# Finding the right share of Ti replaced by V for a chosen density of states near the Fermi level in TiC (rock salt)

We look for the share of Ti replaced by V that gives TiC (rock salt) a density of states near the Fermi level of 0.484 states/eV per atom, within 0.020 states/eV per atom. Each run is a PBEsol calculation in VASP 6.6.1. Runs were possible at a fixed set of settings only. These were 0, 33.3, 66.7 and 100 %.

At 0 %, the calculation gives 0.161 states/eV per atom.

With 33.3 %, the value is 0.318 states/eV per atom. This setting comes next because the first run, at one end of the range, gave a value that was too low. Only one side was left to try.

Draw a straight line through the last two points. It reaches the target near 69 %. At 66.7 %, the nearest option, the result is 0.433 states/eV per atom.

Right direction, too small a step. At 100 %, further on, the result is 0.542 states/eV per atom.

So the search stops here. The results for 66.7 % and 100 %, which are neighbours, enclose 0.484 states/eV per atom. Still, neither is within the tolerance. The closer result belongs to 66.7 %: 0.433 states/eV per atom. A straight line between the two would meet the target at about 82 %.